For ScTaO4 (Cmc2_1), the pressure is sought that brings the density to 6.581 g/cm³, within 0.030 g/cm³, using PBE calculations in CP2K 2026.2. Only the settings 0, 3, 6 and 12 GPa can be computed.

A first calculation at 0 GPa returns 6.234 g/cm³.
The current value is too low, and pressure raises the density. This points to 3 GPa as the next setting. It gives 6.403 g/cm³.
The linear estimate from the last two runs is about 6.2 GPa. The closest setting available is 6 GPa, which gives 6.580 g/cm³.
The target is reached at 6 GPa with 6.580 g/cm³, after three runs in total.

For reference, the full set of runs follows in chronological order.

```
pressure (GPa)  density (g/cm³)
0                         6.234
3                         6.403
6                         6.580
```